Which share of As replaced by P gives AlGa3SbAs3 (Cm) a volume per atom of 23.391 Å³, to within 0.050 Å³? This is determined by calculations with GFN1-xTB in tblite 0.8.0. No settings other than 0, 33.3, 66.7, 83.3 and 100 % can be run.

The first run, at 66.7 %, gives 23.712 Å³. Since one run cannot show the direction, and the value is above the target, the next run is at 0 %. It yields 24.570 Å³.

That moved away from the target. The next run is on the other side, at 83.3 %, and gives 23.548 Å³. A straight line through the last two runs reaches the target at about 96 %. The nearest available setting is 100 %, which gives 23.413 Å³. This is within the tolerance, and the search ends after four runs.

All runs described above are listed below in the order in which they were made.

<table>
<tr><th>share replaced (%)</th><th>volume per atom (Å³)</th></tr>
<tr><td>66.7</td><td>23.712</td></tr>
<tr><td>0</td><td>24.570</td></tr>
<tr><td>83.3</td><td>23.548</td></tr>
<tr><td>100</td><td>23.413</td></tr>
</table>